### Which pressure sets the band gap of GeSnO4 (Cmmm) to a given value

Question: at what pressure does the band gap of GeSnO4 (Cmmm) reach 0.351 eV, within 0.020 eV? I answered this with rev-vdW-DF2 calculations in CP2K. The setting can only take the values 0, 2.5, 5 and 7.5 GPa.

I began at 7.5 GPa and got 0.764 eV.

Too high at the extreme setting means the remaining settings are all on one side. The next run uses 5 GPa and returns 0.629 eV.

Fitting a line through the last two results puts the target near -0.1 GPa. I ran the nearest setting, 0 GPa: 0.346 eV.

The target was 0.351 eV, and this result is within the tolerance, which ends the search.